**A search among crystals that contain barium for a wanted value of mean nearest-neighbour distance**

The question is which of 11 crystals that contain barium has a mean nearest-neighbour distance of 1.610 Å, within 0.050 Å. The mean nearest-neighbour distance was calculated for one candidate at a time, with PBEsol in VASP.

Each candidate's mean atomic mass, which was available beforehand, is given below.

```
candidate           mean atomic mass (u)
BaSrRhO4 (I4mm)                    55.98
BaZrGa6 (P4/mmm)                   80.86
BaCO3 (R32)                        39.47
Ba2YNbO6 (P4/mmm)                  55.25
Ba2LaAg5Se6 (C2/m)                101.91
Ba3P2O8 (R-3m)                     46.30
Ba2Sn3 (Immm)                     126.16
Ba2YSbO6 (Fm-3m)                   58.13
BaCN2 (R-3m)                       44.34
BaSrZrNbO6 (Pmmm)                  50.51
BaTa2O6 (Pbam)                     66.14
```

Earlier results for crystals that contain barium show that those with a higher mean atomic mass mostly also have a larger mean nearest-neighbour distance, and this is used to guide the choice of candidates.

Starting with Ba2LaAg5Se6, the result is 2.718 Å. Since the result is above the target, I chose a crystal with a lower mean atomic mass, namely Ba3P2O8 (46.30 u), which gave 1.812 Å. The value is too high. Moving to a lower mean atomic mass, the next candidate was BaCO3, with 39.47 u, and it gave 1.575 Å. This crystal is accordingly the one that was being looked for, and no further candidates need to be examined.